**Finding the biaxial strain in its plane that gives HfSeS (single layer) a chosen ionisation energy**

At which biaxial strain in its plane does the ionisation energy of HfSeS (single layer) reach 5.69 eV, within 0.01 eV? This section answers the question with PBEsol calculations in VASP 6.6.1. Calculations are available at -1, 0, +1 and +2 % and at no other settings.

A first calculation at +1 % yields 5.78 eV. The value is above the target. With only one run, the direction is not yet known, so we try −1 % next, which gives 5.59 eV. The last two runs define a straight line, which crosses the target at about +0.1 %. At 0 %, the nearest available setting, the result is 5.69 eV. This is within the tolerance, so the search ends after three runs.